This section reports on a search among 10 crystals that contain sulfur for one with a Fermi velocity of 8.81 ×10⁵ m/s, with a tolerance of 0.20 ×10⁵ m/s. Each candidate is calculated in turn with PBEsol in FLEUR MaX-R8.1. Prior to these calculations, the crystal structures had been relaxed with r2SCAN. For all candidates the mean atomic mass is available in advance. The values are as follows.

| candidate | structure | mean atomic mass (u) |
|---|---|---|
| CuS | P4_2/mmc | 47.8 |
| NiS | NiAs type | 45.4 |
| Al2TeS | P4/mmm | 53.4 |
| CuS | zinc blende | 47.8 |
| SnSF2 | P4/mmm | 47.2 |
| Sc2SeS | R-3m | 50.2 |
| PtS | wurtzite | 113.6 |
| In2TeS | P4/mmm | 97.3 |
| HgSnTeS | P4/mmm | 119.7 |
| Ga2TeS | P4/mmm | 74.8 |

Earlier results for crystals that contain sulfur show that those with a higher mean atomic mass mostly have a higher Fermi velocity, and this guides the choice of candidates.

The search started from Al2TeS, for which the calculated Fermi velocity is 8.44 ×10⁵ m/s. Because the result is too low, a candidate with a higher mean atomic mass followed, namely Ga2TeS with 74.8 u. The calculated value is 8.89 ×10⁵ m/s. This crystal meets the requirement, and the search is accordingly closed.